A target effective electron mass among crystals that contain arsenic

The task is to find, among 10 crystals that contain arsenic, a crystal with an effective electron mass of 0.39 mₑ, to within 0.01 mₑ, calculating one candidate at a time with PBEsol in Quantum ESPRESSO 7.5. Each candidate's minimum direct gap is already known from earlier calculations, and the table below lists them:

| candidate | minimum direct gap (eV) |
|---|---|
| Li6NbAsO8 (P2) | 3.4 |
| CaCdAsI (Pmm2) | 1.4 |
| Al4SbAs2P (P-42m) | 0.5 |
| AlGa2As3 (P6_3mc) | 0.7 |
| Al3InAs2P2 (P3m1) | 0.9 |
| AlIn6As2P5 (R3m) | 0.3 |
| Na2SnAs2S6 (P-3) | 1.5 |
| AlGa2InAs4 (Pm) | 0.4 |
| Al2GaInAs3P (Pm) | 1.0 |
| CaMg2As2 (P-3m1) | 1.6 |

So, going by earlier results for crystals that contain arsenic, a larger minimum direct gap mostly means a larger effective electron mass, and that is how the candidate is chosen.

Our first pick is Al3InAs2P2. It comes out at 0.33 mₑ.

Since that is too low, Al2GaInAs3P, with a larger minimum direct gap of 1.0 eV, is next. Result: 0.09 mₑ.

For Al2GaInAs3P the rule of thumb fails, and the result drifts away from the target. So the minimum direct gap isn't everything, and we carry on. Since that is too low, Na2SnAs2S6, with a larger minimum direct gap of 1.5 eV, is next. Result: 0.38 mₑ.

So the search stops here, since this crystal is the one we were after, found after three runs.